**Which of the crystals of space group Imm2 that contain sulfur has the wanted mean nearest-neighbour distance**

Goal: a mean nearest-neighbour distance of 2.43 Å, to within 0.01 Å. The candidates are 12 crystals of space group Imm2 that contain sulfur. PET-OMAD-S+D3(BJ) calculations in UPET 0.3.1 are run for one at a time. The mean atomic mass of each candidate is already known:

| candidate | mean atomic mass (u) |
|---|---|
| Zn5Te2Se2S | 77.2 |
| Cd3Te2S | 104.1 |
| Zn3SeS2 | 56.5 |
| Zn3Se2S | 64.4 |
| Mg5Te2Se2S | 56.7 |
| ZnCd2S3 | 64.4 |
| WSeS | 98.3 |
| ZnCdHgS3 | 79.1 |
| Cd3Se2S | 87.9 |
| W3MoS8 | 75.3 |
| WMo3S8 | 60.7 |
| Cd3SeS2 | 80.1 |

For crystals of space group Imm2 that contain sulfur, earlier results help. When the mean atomic mass is higher, the mean nearest-neighbour distance is mostly larger as well. The choice follows this trend.

For Zn3Se2S, the first candidate, the calculation gives 2.34 Å.

This falls short. A higher mean atomic mass should help, so Cd3SeS2 is tried. Its mean atomic mass is 80.1 u, its result 2.51 Å.

The linear estimate is a mean atomic mass of about 72.7 u. Nearest among the rest is W3MoS8, with 75.3 u. Its result is 2.39 Å.

Draw a straight line through the last two results. It reaches the target near a mean atomic mass of 76.9 u. The closest remaining candidate is Zn5Te2Se2S (77.2 u), which gives 2.43 Å.

The search ends with Zn5Te2Se2S. Its value of 2.43 Å lies within the tolerance. Total: four runs.